# Finding the biaxial strain in the (10-10) plane that gives LuOs3B2 (P6/mmm) the in-plane stress we want

We now use UPET and PET-MAD-S 1.6 to find out at what biaxial strain in the (10-10) plane the in-plane stress of LuOs3B2 (P6/mmm) comes to -2.902 GPa, allowing a tolerance of 0.500 GPa. Only the following settings are available for the runs: -1.6, -0.8, +0.8 and +1.6 %.

A first run at -1.6 % returns -5.175 GPa.
With the value currently too low, we can use the fact that more stretching needs more tensile stress. This points us to -0.8 %, which gives -2.620 GPa.
That is close enough to the target of -2.902 GPa, and we can stop.